This search uses PET-OMat-S in UPET 0.3.1 to calculate the maximum zone-centre phonon frequency without LO shift of 15 crystals that contain palladium, one at a time, until one comes to 192.93 cm⁻¹ within 7.00 cm⁻¹.

The table below shows each candidate's mean nearest-neighbour distance, as found in earlier calculations.

| candidate | structure | mean nearest-neighbour distance (Å) |
|---|---|---|
| PdPt5SiGe2 | Amm2 | 2.500 |
| TiFePdSi2 | I-4m2 | 2.420 |
| TiPdGe2 | Pmn2_1 | 2.592 |
| Fe2CuPd | P3m1 | 2.590 |
| InAuPd2 | P3m1 | 2.783 |
| NiPdGe | Pmn2_1 | 2.443 |
| PdGe | Pnma | 2.518 |
| Ni2PdPt | P4mm | 2.532 |
| Fe4Ni2PdPt | Pmm2 | 2.593 |
| MnNiPdGe | F-43m | 2.608 |
| CoPd5Si2Ge | Amm2 | 2.403 |
| CoPd3Si8 | Cmmm | 2.394 |
| InPdSn2 | P-3m1 | 2.791 |
| Co2PdRuSi8 | R3m | 2.346 |
| In4Ni6AgPd | Pmm2 | 2.562 |

The choice is guided by a trend seen earlier for crystals that contain palladium: those with a larger mean nearest-neighbour distance tend to have a lower maximum zone-centre phonon frequency without LO shift.

We start with TiPdGe2. Its maximum zone-centre phonon frequency without LO shift comes out at 256.02 cm⁻¹.

The result is above the target. Moving to a larger mean nearest-neighbour distance, we try MnNiPdGe (2.608 Å), which gives 211.42 cm⁻¹.

That is too high, so a crystal with a larger mean nearest-neighbour distance is next: InAuPd2, whose mean nearest-neighbour distance is 2.783 Å. It gives 195.27 cm⁻¹.

This is the crystal we were looking for, found after three runs.